Finding a crystal with a chosen volume per atom among crystals with the cubic perovskite structure

Calculations with SCAN in VASP are made for one candidate after another, to find which of 9 crystals with the cubic perovskite structure has a volume per atom of 12.32 Å³ within 1.00 Å³.

The following table lists the mean atomic mass of each candidate, which is already known.

```
candidate,mean atomic mass (u)
CsCaBr3,82.54
BaSnN3,59.61
MgSnO3,38.20
CsPbI3,144.16
HfPbS3,96.37
CsSnI3,126.46
CsGeI3,117.25
BaTiO3,46.64
KNbS3,45.64
```

For crystals with the cubic perovskite structure, previous results indicate that the volume per atom is mostly larger where the mean atomic mass is higher. Candidates are chosen accordingly.

First, CsGeI3 is calculated, giving 41.25 Å³. As the value is above the target, KNbS3 is tried next, having a lower mean atomic mass (45.64 u). It yields 22.78 Å³. The value lies above the target. The next candidate has a lower mean atomic mass: MgSnO3, at 38.20 u, which gives 12.59 Å³. This crystal is the one sought, and the search ends here.